We search 12 crystals of space group R3m for one with a maximum zone-centre phonon frequency without LO shift of 543.17 cm⁻¹, within 20.00 cm⁻¹, computing candidates one by one with r2SCAN in VASP 6.6.1.

Below, each candidate is listed with its mean nearest-neighbour distance from earlier calculations.

| candidate | mean nearest-neighbour distance (Å) |
|---|---|
| SbAs | 2.73 |
| Cd2TeS | 2.62 |
| HfSiC2 | 1.97 |
| GaInAs2 | 2.50 |
| GeSnTeS | 2.76 |
| Si3Sn | 2.41 |
| Cd2BiCl | 2.82 |
| MgSiN2 | 1.78 |
| Cs4CdAsP | 3.13 |
| AlCuSeS | 2.26 |
| MgSe | 2.57 |
| Si7Sn3 | 2.45 |

Guiding the search is a trend seen earlier in crystals of space group R3m, whose members with a larger mean nearest-neighbour distance mostly show a lower maximum zone-centre phonon frequency without LO shift.

1. The first candidate is Cd2TeS, with a maximum zone-centre phonon frequency without LO shift of 256.79 cm⁻¹.
2. Too low. Moving to a smaller mean nearest-neighbour distance, we try AlCuSeS (2.26 Å) and get 532.85 cm⁻¹.

Here the search ends, since this is the crystal that was looked for.